## Finding the share of Te replaced by S that gives Cd4Te3Se (Amm2) the lattice parameter c we want

To find the share of Te replaced by S at which the lattice parameter c of Cd4Te3Se (Amm2) comes to 12.159 Å (within 0.050 Å), I did a series of r2SCAN calculations with VASP 6.6.1. Only 0, 33.3, 66.7 and 100 % are available as settings for these runs.

At 0 %, the first result was 12.881 Å.

After the first result came back too high at an end of the range, the search could only go one way. 66.7 % was next in line and returned 12.185 Å.

Since that falls inside the tolerance, no further runs were needed. In total it took two runs.